For Si3N4 (P6_3/m), we search for the strain along [1-100] under uniaxial stress that yields a maximum zone-centre phonon frequency without LO shift of 945 cm⁻¹ within 1 cm⁻¹, running CHGNet 0.3.0 calculations in the chgnet package. We restrict the runs to -3, -2, -1 and 0 %, and no intermediate settings are computed.

The search starts at 0 %, where the result is 939 cm⁻¹. The initial run, at the extreme setting, undershoots. Since nothing lies further out, the search continues inward with -1 %, which returns 945 cm⁻¹. This is within the tolerance of the target value, so the search ends.